Among 13 crystals that contain tantalum, we looked for one with a mean nearest-neighbour distance of 2.590 Å, within 0.030 Å. The mean nearest-neighbour distance was calculated with PET-OMAD-S in UPET, candidate by candidate. Each candidate came with a known mean atomic mass, shown below.

```
candidate         mean atomic mass (u)
TaMo (CsCl type)                 138.4
Ta2N3 (Pnma)                      80.8
Ta2W3N5 (P-6m2)                   98.3
TiTaV2Ge2 (P4mm)                  79.3
TiTa2C3 (P-3m1)                   74.3
ZrTaSiGe (Pmmm)                   93.2
TaNb2VC4 (I-4m2)                  58.2
ScTaMo2 (P2/m)                   104.5
HfTaSi4 (Amm2)                    78.6
TaVC2 (R-3m)                      64.0
TaNb5C6 (P-6m2)                   59.8
TaIr (P4/mmm)                    186.6
Ta2Si (I4/mcm)                   130.0
```

Earlier results for crystals that contain tantalum showed a pattern. Those with a higher mean atomic mass mostly had a larger mean nearest-neighbour distance. This guided the choice.

1. The search began with Ta2N3, which gave 2.116 Å.
2. The result was below the target. We chose Ta2Si, whose mean atomic mass was higher at 130.0 u. It gave 2.590 Å.

This crystal met the target of 2.590 Å. The search ended.